Searching among crystals of space group C2/m that contain oxygen for a chosen density

A density of 4.3 g/cm³, within 0.2 g/cm³, is the target. The 15 candidates are crystals of space group C2/m that contain oxygen, and each is calculated individually with SevenNet-0 in SevenNet 0.13.0.

The following table lists the mean atomic mass, which is known for every candidate.

```
candidate,mean atomic mass (u)
NaSc2CuO4,30.1
Mg2Sb2O7,36.7
Li5ReO6,26.4
Ta6O13,68.1
Na2Cu2TeO6,36.1
Sr4TaRhO8,54.5
Mg4ZnCdO6,30.9
Ti3SiO8,25.0
Ca2HfRuO6,45.6
Mg2As2O7,28.2
Ba2LaTaO6,69.1
Bi4AsBrO4,105.5
Pb6Se5O,137.8
Mg3CdO4,31.2
LuNiAg2O4,64.2
```

Among crystals of space group C2/m that contain oxygen, a higher mean atomic mass mostly goes with a higher density, as earlier results show. The search uses this to choose the next candidate.

The first candidate is Mg2As2O7. Its density comes out as 3.8 g/cm³.

A result that is too low calls for a higher mean atomic mass. The candidate Mg2Sb2O7 has 36.7 u. It yields 4.3 g/cm³.

The target was 4.3 g/cm³, and this result lies within the tolerance. This crystal is therefore the one that was sought.